# Search among crystals of space group C2 for a target volume per atom

To identify a crystal with a volume per atom of 22.954 Å³ (tolerance 0.700 Å³) among 10 crystals of space group C2, candidates were calculated sequentially with PBE in CP2K. Known values of the mean atomic mass for all candidates are given in the following table.

```
candidate,mean atomic mass (u)
MgCd5O6,56.86
AlGaN2O8,21.06
TiGe2O6,32.12
HfTiO4,48.39
SiGeS2O2,32.81
Zn2Ge2As3P,66.47
ZrHfSe2S2,81.96
Si2SnO6,30.10
LuY3Mg2,81.72
Zr3Hf3O2,105.14
```

For crystals of space group C2, earlier results indicate that a higher mean atomic mass mostly goes with a larger volume per atom. The next candidate is chosen on this basis. The search starts with ZrHfSe2S2, which gives 32.689 Å³. Above target. Next is SiGeS2O2, with a lower mean atomic mass (32.81 u). Result: 19.954 Å³. Fitting a straight line to the last two points, the target corresponds to a mean atomic mass near 44.39 u. HfTiO4, at 48.39 u, is the nearest candidate left and yields 12.853 Å³. The result for HfTiO4 moved away from the target, contrary to the rule of thumb, so the mean atomic mass is not the only factor. The search continues. Since the value is below the target, LuY3Mg2 is chosen next for its higher mean atomic mass of 81.72 u. It yields 29.279 Å³. The linear estimate is a mean atomic mass of about 68.89 u. Among the candidates not yet calculated, Zn2Ge2As3P is closest with 66.47 u. It gives 22.975 Å³. This meets the target of 22.954 Å³, so the search ends with this crystal after five runs.